Determination of the share of As replaced by N at which InAs (zinc blende) attains a prescribed Debye temperature

The aim is to find the share of As replaced by N that brings the Debye temperature of InAs (zinc blende) to 297.06 K, within 7.00 K. This is done by a sequence of calculations with PBEsol in VASP. The settings open to calculation are restricted to 0, 25, 50, 75 and 100 %.

The first run, at 50 %, gives 247.78 K. The result lies below the target, and one run does not indicate the direction of change. A second run is therefore made at 0 %, giving 237.22 K. This step proved to be in the wrong direction. The next calculation, on the opposite side at 100 %, gives 369.95 K. Since the target falls between the values obtained at 50 % and 100 %, a run at 75 %, which lies between these settings, follows. The result is 299.61 K. Since this falls within the tolerance, the search is complete, four runs having been made.